The task is to find the biaxial strain in the (001) plane at which Sn2TeSe (Amm2) has a volume per atom of 28.3 Å³, to within 0.2 Å³. I use PBE+rVV10L in VASP for the runs. In this workflow I am limited to the settings -3, -1.5, 0, +1.5 and +3 %.

At 0 %, the first calculation yields 29.2 Å³. The value so far is too high. Since stretching a crystal usually gives it more volume, I moved to −1.5 %, which gave 28.4 Å³. The value is within the tolerance, which completes the search in two runs.